Sought is the one among 15 crystals that contain silicon whose Debye temperature equals 491.8 K within 10.0 K. Each candidate is calculated in turn with PET-OMat-S using UPET.

Listed below is the volume per atom for each candidate, as found in earlier calculations.

| candidate | structure | volume per atom (Å³) |
|---|---|---|
| SiGe | Pmma | 21.95 |
| Al3Co8Si5 | P1 | 11.25 |
| ZrHfSi2 | Pmc2_1 | 17.44 |
| TiCo6Si3Ge3 | P3m1 | 12.36 |
| HfMn3Fe3Si5Ge | P1 | 12.75 |
| Si5Pb3 | Pmm2 | 27.53 |
| NbWSi2 | Immm | 15.29 |
| CoNiMo2Si8 | P2/m | 14.42 |
| CoNi2IrSi4 | Pm | 12.77 |
| MoSi | CsCl type | 14.11 |
| CoNiIrRuSi8 | P2/m | 14.25 |
| TaRu3Si2 | P4/mmm | 13.70 |
| Pd3Ru2Si10 | I4/mmm | 15.81 |
| SiGe | NiAs type | 18.42 |
| Ni7PtSi8 | Cm | 12.56 |

In earlier results for crystals that contain silicon, those with a larger volume per atom were mostly the ones with a lower Debye temperature. This is used to pick the next candidate.

For CoNiMo2Si8, the first candidate, the result is 502.9 K.

The next candidate, Pd3Ru2Si10, has a larger volume per atom (15.81 Å³), as the last result was too high. It gives 194.8 K.

Since the result is too low, the next candidate has a smaller volume per atom. NbWSi2, with 15.29 Å³, gives 368.2 K.

After three runs, the search ends without a match. The results and the guiding rule place the volume per atom of the wanted crystal between 14.42 Å³ and 15.29 Å³, but no candidate not yet tried lies in that interval. Closest result: CoNiMo2Si8, with 502.9 K.